# Tuning the volume per atom of Al3AsPN (P3m1) by strain along [0001] under uniaxial stress

At which strain along [0001] under uniaxial stress does the volume per atom of Al3AsPN (P3m1) come to 18.00 Å³, to within 0.01 Å³? This question is addressed through PBE calculations carried out in Quantum ESPRESSO 7.5. Runs are possible at -1.5, -0.75, 0, +0.75 and +1.5 % and at no other settings.

The initial run was made at -0.75 % and produced 17.95 Å³. The value obtained so far is too low. Since stretching a crystal usually gives it more volume, the next run was made at +0.75 %, which gives 18.07 Å³. A straight line through the last two runs reaches the target at about -0.12 %. The nearest available setting is 0 %, which gave 18.00 Å³. The tolerance is met, and the search is accordingly closed.